# Finding the pressure that gives ZrSnPb2O6 (Amm2) the wanted lattice parameter a

Here the target is a lattice parameter a of 8.151 Å for ZrSnPb2O6 (Amm2), within 0.007 Å, and the quantity we vary is the pressure. Calculations are done with PBEsol in GPAW. Keep in mind that calculations are available only at 0, 3, 6 and 9 GPa, so the answer has to be one of these settings.

Starting at 6 GPa, we find 8.062 Å.

So far the result is too low. Recall that pressure usually shortens the lattice parameters. Following that, we try 3 GPa next and obtain 8.107 Å.

Drawing a straight line through the last two results, we expect the target at about 0.1 GPa. The nearest setting we can use is 0 GPa, and it gives 8.155 Å.

The result lies within the tolerance, and we are done.